# Adjusting strain along [001] under uniaxial stress to reach a set band gap for GaIn3TeSe3 (Cm)

This report covers a search for the strain along [001] under uniaxial stress that gives GaIn3TeSe3 (Cm) a band gap of 0.376 eV within 0.010 eV, based on PBE+D3(BJ) calculations in GPAW. Calculations are restricted to the settings -1, 0, +1 and +2 %.

Run 1 at 0 %: 0.311 eV.

Since the value is too low and one run does not show the trend, the next run is at +2 %. Result: 0.175 eV.

A straight line through the two latest points meets the target near -1.0 %, so -1 % is chosen. Result: 0.373 eV.

This is within tolerance of the target, and the search ends.